### Lattice parameter a of Lu2GaInSe6 (P-6m2) as a function of pressure

The pressure is varied until the calculated lattice parameter a of Lu2GaInSe6 (P-6m2) comes within 0.005 Å of 4.231 Å. All runs use PBEsol in VASP. Runs are restricted to the settings 0, 1.5, 3 and 6 GPa.

At 0 GPa, the first run yields 4.338 Å.
At this stage the result was too high. It is known that pressure usually shortens the lattice parameters. Accordingly, the search moved to 3 GPa, where the calculated value was 4.282 Å.
Drawing a straight line through the two latest results gives about 5.7 GPa for the target. The run is made at 6 GPa, the nearest available setting, and yields 4.234 Å.
This satisfies the tolerance. In total the search comprised three runs.